**Finding the share of Pd replaced by Li that gives a target volume per atom for Pd2Pt3 (R-3m)**

Target: volume per atom of Pd2Pt3 (R-3m) equal to 14.878 Å³ within 0.060 Å³, varying share of Pd replaced by Li. Method PET-OMat-S, code UPET 0.3.1. Only 0, 25, 50, 75 and 100 % can be run, and nothing in between.

At 25 % the result is 15.156 Å³.

Too high. With a single point the direction is unknown, so a second run at 50 %: 14.885 Å³. This meets the target within the tolerance. Total: two runs.